Looking among crystals that contain yttrium for a set density of states near the Fermi level

The search covers 14 crystals that contain yttrium, looking for a density of states near the Fermi level of 0.28 states/eV per atom give or take 0.02 states/eV per atom. Each candidate is calculated in turn, with r2SCAN in GPAW 26.7.0. The mean nearest-neighbour distance of every candidate is already known from earlier calculations. The values are these.

| candidate | structure | mean nearest-neighbour distance (Å) |
|---|---|---|
| YNiC2 | Amm2 | 1.8249 |
| LiY2Pt | Heusler | 3.0488 |
| YB6 | Pm-3m | 1.8227 |
| YTe | NiAs type | 3.0993 |
| YGa3Te4 | I422 | 2.8924 |
| LuYAuOs | F-43m | 2.9849 |
| LuYMgOs | F-43m | 3.0242 |
| YTiO3 | cubic perovskite | 2.0927 |
| YInAu2 | Heusler | 3.0100 |
| YSn2 | cubic Laves | 3.2398 |
| YB2C2 | P4/mbm | 1.7519 |
| YH2 | fluorite | 2.2495 |
| YGa5Co | P4/mmm | 2.5947 |
| YAg | CsCl type | 3.1401 |

In earlier results for crystals that contain yttrium, the density of states near the Fermi level was mostly higher where the mean nearest-neighbour distance was larger. This rule, limited to crystals that contain yttrium, informs the selection. LiY2Pt is calculated first and gives 0.71 states/eV per atom. Above the target, so the search moves to a smaller mean nearest-neighbour distance. YNiC2, with 1.8249 Å, gives 0.28 states/eV per atom. This crystal is the one sought. The search is complete after two runs.